## Tuning the volume per atom of MgZn2CdS4 (P3m1) by strain along [0001] under uniaxial stress

We looked for the strain along [0001] under uniaxial stress at which MgZn2CdS4 (P3m1) has a volume per atom of 22.23 Å³, to within 0.01 Å³, using PBE in VASP 6.6.1. Calculations could be set up at -3, -2, -1 and 0 % and at no other settings.

At 0 %, the first calculation gave 22.33 Å³. Because stretching a crystal usually gives it more volume and the last result was too high, the next setting followed directly: -1 %. Its run gave 22.23 Å³. That result met the target of 22.23 Å³, and no further runs were made.